# Screening crystals that contain potassium for a set value of band gap

The search concerns 11 crystals that contain potassium. The aim is to find one with a band gap of 1.2 eV ± 0.1 eV, calculating the candidates one at a time with PBE in Quantum ESPRESSO. Earlier calculations give the formation energy for every candidate. The values are as follows.

| candidate | formation energy (eV/atom) |
|---|---|
| KTaO3 (R-3) | -2.65 |
| CsKSe3 (Cmc2_1) | -0.82 |
| K2HCl (R-3m) | -1.09 |
| CsKNa2 (P4/mmm) | 0.03 |
| KNaNbSbO6 (F-43m) | -1.98 |
| KNaTaNbO6 (R3) | -2.57 |
| K2ReICl5 (I4mm) | -1.22 |
| K3NaTa2Nb2O12 (P-4m2) | -2.58 |
| KNa2SbCl6 (P4/m) | -1.36 |
| K2ReI6 (Fm-3m) | -0.76 |
| KBr (rock salt) | -1.84 |

For crystals that contain potassium, earlier results indicate that the band gap is mostly smaller where the formation energy is higher. This serves as a guide.

Starting with K3NaTa2Nb2O12, the result is 1.8 eV.

The result exceeds the target. The next candidate should have a higher formation energy, and KNaNbSbO6, at -1.98 eV/atom, is chosen. It yields 2.3 eV.

The value for KNaNbSbO6 went against the rule of thumb, away from the target. This shows that the formation energy does not account for everything. The search carries on. Since the value is too high, the search moves to a higher formation energy. KNa2SbCl6, with -1.36 eV/atom, gives 1.2 eV.

The target was 1.2 eV. This crystal meets it within the tolerance, so the search stops here.